## Searching among films with (001) faces that contain oxygen for a chosen electron affinity

There are 9 films with (001) faces that contain oxygen to choose from, and the target is an electron affinity of 4.00 eV, within 0.04 eV. Each candidate gets its own WC calculation in GPAW. The atoms sit where a prior relaxation with PBE placed them. The table below lists the band gap of each candidate, taken from earlier calculations.

```
candidate	crystal structure	film	band gap (eV)
Mg3Si3Se2O7(001)	–	7 Å, Se at the surface	1.0
MgTi2O5(001)	Cmcm	10.1 Å	2.0
SiO2(001)	P4_12_12	7.1 Å	3.9
ZnBi2O6(001)	P4_2/mnm	5.0 Å	0.4
TiO2(001)	–	7 Å, O at the surface	1.4
TaAlO4(001)	C2/m	12.4 Å	3.8
TeO2(001)	P2_12_12_1	17.6 Å	2.9
Mg3Si3S2O7(001)	–	7 Å, S at the surface	1.7
HfTiO4(001)	P2_1/c	10.4 Å	2.5
```

Previous results offer a hint for films with (001) faces that contain oxygen: where the band gap is larger, the electron affinity is mostly smaller. The search starts with HfTiO4(001), which gives 4.09 eV. Since the value is above the target, TeO2(001) follows, its band gap of 2.9 eV being larger. It returns 4.03 eV. That matches the target of 4.00 eV, so this crystal is the one sought.